The task is to find which of 10 crystals of space group Cmm2 has a formation energy of -2.561 eV/atom, within 0.100 eV/atom. The formation energy is calculated for one candidate at a time with PBEsol in the unnamed code. Already known for every candidate is the mean atomic mass, listed here:

\begin{tabular}{lr}
\hline
candidate & mean atomic mass (u) \\
\hline
Fe5CoNi2 & 57 \\
Zr2HfTiO8 & 45 \\
Zr2TiSiO8 & 32 \\
W2Se3O3 & 82 \\
Mg2Bi3SbO12 & 55 \\
Ti2SiSnO8 & 31 \\
MnW & 119 \\
SiGeSn2O8 & 39 \\
W2Te3O3 & 100 \\
W2S3O3 & 64 \\
\hline
\end{tabular}

In crystals of space group Cmm2, the formation energy is mostly higher when the mean atomic mass is higher, as earlier results show. The search uses this trend to pick candidates.

First calculated is SiGeSn2O8. Its formation energy comes out as -1.929 eV/atom. Too high. The next candidate, Ti2SiSnO8, has a lower mean atomic mass of 31 u and gives -2.613 eV/atom. The value meets the target -2.561 eV/atom within the tolerance, so this crystal is the result of the search.